# Lattice parameter a of VMnO3 (R-3) as a function of pressure, and where it meets the target

We want to know at which pressure the lattice parameter a of VMnO3 (R-3) comes to 5.0101 Å, give or take 0.0030 Å. The calculations were done with PBE in VASP. I should say that runs are possible at 0, 1.5, 3 and 6 GPa and at nothing in between.

At 3 GPa, the first calculation gave 4.9961 Å. The value so far is too low. Since pressure usually shortens the lattice parameters, the next setting belongs on the side that corrects this, so I tried 1.5 GPa, which gives 5.0106 Å. That meets the target within the tolerance, so there was no need to go further. In all, the search used two runs.